One candidate at a time, PBE calculations in VASP give the elastic constant C33 of 9 crystals that contain aluminium, with the aim of reaching 253.2 GPa within 9.0 GPa. Values of the formation energy for all candidates come from earlier calculations and are shown here.

| candidate | structure | formation energy (eV/atom) |
|---|---|---|
| AlGaB2N4 | P3m1 | −0.6710 |
| Al3As2N | I-4m2 | −0.4849 |
| ScAl2InN4 | P3m1 | −0.9810 |
| AlCo2Mo | P4/mmm | −0.2967 |
| Al3Mo | I4/mmm | −0.2569 |
| InAlSb2 | P-4m2 | −0.1334 |
| AlBAs2 | P3m1 | 0.0009 |
| ScAlO3 | R32 | −3.1970 |
| Al4Sb2AsP | P-42m | −0.3067 |

Since earlier results for crystals that contain aluminium show that those with a higher formation energy mostly have a lower elastic constant C33, the formation energy of each candidate offered a guide to where its elastic constant C33 would lie. The search starts with ScAlO3, which gives an elastic constant C33 of 311.1 GPa. This is above the target, and ScAl2InN4 is chosen next for its higher formation energy of −0.9810 eV/atom. It yields 267.8 GPa. According to a straight line through the last two results, a formation energy of about −0.2338 eV/atom should meet the target. The closest of the remaining crystals is Al3Mo, with −0.2569 eV/atom, which gives 255.8 GPa. This matches the target of 253.2 GPa, so the search stops with this crystal.